Which of the crystals of space group R3m reaches the wanted formation energy

The question here is which of 14 crystals of space group R3m has a formation energy of -0.3649 eV/atom, within 0.0300 eV/atom. The formation energy was calculated with PBE+D3(BJ) in Quantum ESPRESSO 7.5, for one candidate at a time. The mean atomic mass of every candidate is known in advance and is listed below.

```
candidate   mean atomic mass (u)
SnSb2P2I2                     97
LiNO3                         14
InBi3Se3S3                   107
BeGeS3                        36
AlInCdS4                      55
ZnGePbS4                      68
GaAgTeSe                      96
In2PBr                        85
SnAs2P2I2                     83
CuBiAsCl                      96
GePbP2                        85
InBPN                         43
GaInS2                        62
SnBi2P2I2                    122
```

The choice is guided by earlier results for crystals of space group R3m: those with a higher mean atomic mass mostly also have a higher formation energy. A first calculation for GaAgTeSe gives -0.0027 eV/atom. Too high a value calls for a lower mean atomic mass. The next candidate is GaInS2, at 62 u, and it gives -0.6367 eV/atom. From the last two results, a straight line suggests a mean atomic mass of about 77 u. The nearest candidate still available is SnAs2P2I2, with 83 u, and its result is 0.0515 eV/atom. Fitting a straight line to the last two results gives a mean atomic mass of about 70 u for the target. The next candidate is ZnGePbS4 (68 u), the nearest one remaining, which gives -0.3774 eV/atom. The search is complete: this is the crystal being looked for.